Calculations with PBEsol, done in VASP, are used to find the pressure at which the volume per atom of RbPbI2Br (Pmmm) comes to 36.15 Å³, within a tolerance of 0.50 Å³. For reference, the available settings are 0, 2, 4 and 8 GPa, and no others.

We begin at 0 GPa, which gives 43.11 Å³. So far the result is too high, and pressure lowers the volume per atom. The search therefore continues with 2 GPa, and the value becomes 38.98 Å³. A straight line through the last two runs reaches the target at about 3.4 GPa. The nearest available setting is 4 GPa, which gives 36.34 Å³. This falls within the tolerance, so the search is complete.